### Reaching a set lattice parameter a in BaAl2O4 (P6_322) by adjusting the share of Al replaced by Ga

This section searches for the share of Al replaced by Ga at which BaAl2O4 (P6_322) has a lattice parameter a of 5.315 Å, within 0.006 Å. The runs use SevenNet-0+D3(BJ) in SevenNet 0.13.0. Results are available for 0, 25, 50, 75 and 100 %, and nowhere in between.

The search opens with a run at 100 %, which gives 5.340 Å. With the first run at an extreme setting and a result above the target, there is no room to go further out. The search continues with 50 % and obtains 5.283 Å. Drawing a straight line through the last two results puts the target near 78 %. The closest setting on offer, 75 %, gives 5.312 Å. This is within the tolerance, so the search ends here.